The goal is a band gap of 2.043 eV, within 0.100 eV, among 12 crystals of three elements. The candidates are calculated one by one with GLLB-SC in GPAW. The crystal structures used here had been relaxed beforehand with r2SCAN+D3(BJ).

The following table lists the mean atomic mass of all candidates, which is already available.

```
candidate,structure,mean atomic mass (u)
Sn3Se2S4,P-1,71
H2SeO3,P1,21
Hf2TiS6,C2/m,66
ZnGa2S4,I-4,48
W2MoS6,Cm,73
HfPtS4,C2/m,84
CdSnO2,P4mm,66
Zr3Se2S4,P-1,62
Zr2HfS6,P-31m,61
GaIn3Se4,P3m1,91
SnSeS,Pm,77
ZrHf4Se10,C2/m,106
```

Among crystals of three elements, a higher mean atomic mass has mostly gone together with a smaller band gap in earlier results. We use this to choose the next candidate.

For HfPtS4, the first candidate, the calculation yields 1.099 eV.

Below target. A candidate with a lower mean atomic mass is taken: W2MoS6, mean atomic mass = 73 u, giving 1.433 eV.

From a straight line through the previous two points, the target should correspond to a mean atomic mass near 53 u. ZnGa2S4, with 48 u, is the closest candidate left and comes out at 4.067 eV.

Because the result is too high, we choose Sn3Se2S4 next, whose mean atomic mass of 71 u is higher. Its value is 2.040 eV.

That matches the target of 2.043 eV closely enough, and this crystal is the one the search was after.